This section determines the biaxial strain in the (001) plane at which the minimum direct gap of Al2AsP (P-4m2) reaches 1.87 eV, within 0.03 eV. The answer is obtained from mBJ calculations in VASP. Before these calculations, all structures were relaxed with PBEsol. The available runs are restricted to the settings 0, +1.5, +3 and +4.5 %.

At 0 %, the first run yields 2.22 eV. Because the initial run was made at the extreme setting and its value was too high, the search could continue in one direction only. At +3 % the value is 1.94 eV.

The last step brought the result closer without reaching the target. A further step to +4.5 % gives 1.78 eV. No available setting reproduces the target of 1.87 eV within the tolerance. It lies between the results for the neighbouring settings +3 % and +4.5 %, of which +3 % is closer, with 1.94 eV. Linear interpolation between the two gives about +3.7 %.